## The band gap of crystals of four elements and a search for a target value

There are 13 crystals of four elements to choose from, and the one wanted has a band gap of 1.1 eV, to within 0.2 eV. Its band gap is found by calculations with rev-vdW-DF2 in CP2K 2026.2, done for one candidate after another. For the relaxation of the crystal structures, r2SCAN was used, a different method from the one behind these values. The table below lists the known mean atomic mass for each of the candidates.

```
candidate	mean atomic mass (u)
Ga5As2PN2 (R3m)	56
Ti4W3MoSi8 (Pm)	66
Ba3ZrTi2O9 (Pmm2)	50
In6SbAs3P2 (P3m1)	91
Zr2HfTiO8 (C222)	45
AlGa4BN6 (P3m1)	33
Mg4TiSiO8 (P3m1)	22
Pd2Pt2SiGe (Cm)	117
Sr2TaAlO6 (P4/mmm)	48
CoNi2PdSi8 (Cm)	42
ZnSiPbSe4 (I-4)	88
Mg4SiGeO8 (P3m1)	23
Ba3CaNb2O9 (P6_3/mmc)	52
```

Earlier results for crystals of four elements show that those with a higher mean atomic mass mostly have a lower value of the band gap. This was used to guide the choice of candidates.

Zr2HfTiO8 is calculated first, with a result of 2.9 eV. The value is too high. The next choice is therefore Ti4W3MoSi8, which has a higher mean atomic mass of 66 u, and its result is 0.0 eV. The last two results give a straight line. The target lies at a mean atomic mass of about 58 u. Of the candidates left, Ga5As2PN2 is closest (56 u). It gives 0.0 eV. The result lies below the target, so Sr2TaAlO6 is tried next, as its mean atomic mass is lower (48 u). It gives 1.2 eV. Sr2TaAlO6 meets the target with 1.2 eV, after four runs.